To find which of 9 crystals that contain arsenic came to a band gap of 0.22 eV, within 0.05 eV, candidates were calculated singly in VASP with LDA.

For all candidates, the mean atomic mass was known beforehand:

```
candidate    structure  mean atomic mass (u)
Ga2SbAs            R3m                    84
YInAsN            P3m1                    73
PbSbAsO6          P312                    56
Al5As4P            I-4                    47
InNi2As         Pmn2_1                    77
Al2BAsP2          P3m1                    34
In3AgAs2Te2      P-4m2                   107
NiAs2             C2/c                    70
Ba2SbAsS6        Fm-3m                    66
```

The search was guided by a trend seen earlier for crystals that contain arsenic: where the mean atomic mass was higher, the band gap was mostly smaller. The first candidate was InNi2As, whose band gap came out as 0.00 eV. The result was too low, so a crystal with a lower mean atomic mass was taken next: NiAs2, whose mean atomic mass is 70 u. It gave 0.24 eV. The search ended here, since this was the crystal that had been sought.